At what biaxial strain in the (001) plane does the density of Na2Mg3P2S (P4/mmm) reach 2.35 g/cm³ within 0.01 g/cm³? Runs with PBEsol in SIESTA settle this. Calculations are available only at -2.4, -1.6, -0.8 and 0 %, so the answer must be chosen from these settings.

A first calculation at 0 % yields 2.32 g/cm³. It is known that stretching a crystal usually lowers its density. The present value is too low, so the search moves to -1.6 % and obtains 2.38 g/cm³.

A linear estimate places the target at about -0.80 %. At -0.8 %, the nearest available setting, the result is 2.35 g/cm³. This meets the target of 2.35 g/cm³ within the tolerance, and no further runs are needed.

The table below lists all runs described above, in the order in which they were performed.

<table>
<tr><th>strain (%)</th><th>density (g/cm³)</th></tr>
<tr><td>0</td><td>2.32</td></tr>
<tr><td>-1.6</td><td>2.38</td></tr>
<tr><td>-0.8</td><td>2.35</td></tr>
</table>